The question is which pressure brings the lattice parameter c of Mg2Cd4Te3Se3 (P3m1) to 20.95 Å within 0.04 Å. I calculate this with PBEsol in VASP 6.6.1. Runs were possible only at 0, 1.5, 3 and 6 GPa, so the answer is limited to these settings.

At 0 GPa, the first result is 21.65 Å. The value so far is too high. Since pressure usually shortens the lattice parameters, I moved to 1.5 GPa, which gave 21.43 Å. From a straight line through the last two points, the target should lie at about 4.8 GPa. The closest setting I can use is 6 GPa, and it gives 20.92 Å. This result is within the tolerance, which ends the search after three runs.